In this example we ask at which pressure the density of SnH9C3I (P2_1/m) reaches 3.25 g/cm³, within 0.04 g/cm³. We answer the question with calculations using r2SCAN+D3(BJ) in the unnamed code. It should be kept in mind that runs are possible at 0, 1.5, 3 and 4.5 GPa and at no other settings.

Our starting point is 0 GPa, which gives 2.55 g/cm³. Our result is too low, and we use what is known to decide the next step. As pressure raises the density, the appropriate setting is 3 GPa. With it we obtain 3.22 g/cm³. This lies within the tolerance, and we stop the search at this point.